Which of 10 crystals that contain oxygen has a density of 4.420 g/cm³, within 0.100 g/cm³? We calculated the density with PBEsol in the unnamed code, one candidate at a time. The candidates and their previously known mean atomic mass are as follows.

```
candidate       structure  mean atomic mass (u)
Zn4AsPH2O10            P1                 29.41
Ba3In2O6           I4/mmm                 67.06
CaTi2PbO6          P4/mmm                 43.90
LaInO              P4/nmm                 89.91
Ba3SrZr2Hf2O12       I4mm                 61.55
Ba2RuSnO6          P4/mmm                 59.04
CsNaOs4O12          I-4m2                 61.60
Si3SnO8                P1                 27.58
SrHfAl2O6            Imm2                 41.61
LaNbO4               P2_1                 49.30
```

The choice of candidates was guided by earlier results for crystals that contain oxygen, in which a higher mean atomic mass mostly goes with a higher density. We began with CsNaOs4O12, for which the density is 7.173 g/cm³. The value lies above the target. The next candidate, Si3SnO8, has a lower mean atomic mass of 27.58 u and gives 2.421 g/cm³. Fitting a straight line to the last two points, the target corresponds to a mean atomic mass near 41.89 u. SrHfAl2O6, at 41.61 u, is the nearest candidate left and yields 6.738 g/cm³. A straight line through the two most recent results meets the target at a mean atomic mass near 34.08 u. The nearest remaining candidate, Zn4AsPH2O10 with 29.41 u, gives 4.377 g/cm³. As this value matches the target within the tolerance, the search ends with this crystal, after four runs in total.